Calculations with r2SCAN in VASP are used to find the thickness of a film with (11-20) faces that brings the density of states near the Fermi level of TaN (WC type) to 0.491 states/eV per atom, within 0.006 states/eV per atom. Relaxation of the crystal structures had been done with PBEsol before the present calculations. Calculations can be done at 4.4, 5.9, 7.3 and 8.8 Å and at no other setting.

A first calculation at 4.4 Å yields 0.924 states/eV per atom.

A value that is too high at the outermost setting leaves a single direction open. The search therefore continues with 5.9 Å and obtains 0.544 states/eV per atom.

Since the last step fell short, the next run goes further, to 7.3 Å, and gives 0.490 states/eV per atom.

This is within the tolerance, and the search ends.